### Locating a prescribed effective hole mass within a set of crystals of three elements

Which of 12 crystals of three elements has an effective hole mass of 0.58 mₑ, within 0.04 mₑ? Calculations with rMS-RPBEl in VASP are run for one candidate at a time.

For each candidate, earlier calculations provide the minimum direct gap. They are summarised below.

| candidate | structure | minimum direct gap (eV) |
|---|---|---|
| InBN2 | P3m1 | 0.80 |
| MgZnS2 | P3m1 | 2.81 |
| Be5CdTe6 | P31m | 2.53 |
| GaBN2 | P3m1 | 3.39 |
| Sr2SiO4 | I4/mmm | 4.99 |
| Ga2BP3 | Imm2 | 1.47 |
| AlBN2 | P3m1 | 5.19 |
| ScBN2 | P3m1 | 2.43 |
| MgCdS2 | P3m1 | 2.36 |
| HfGeO4 | Cmmm | 1.85 |
| Ca2SiO4 | I4/mmm | 5.61 |
| MgHgS2 | P3m1 | 0.99 |

The choice among candidates rests on a trend seen earlier for crystals of three elements. There, a larger effective hole mass mostly accompanies a larger minimum direct gap.

1. The search starts with Be5CdTe6, which gives 0.35 mₑ.
2. The value falls short of the target, so the search moves to a larger minimum direct gap. The next candidate, MgZnS2, has 2.81 eV. It yields 0.56 mₑ.

This is the crystal that was looked for. No further candidate needs to be examined.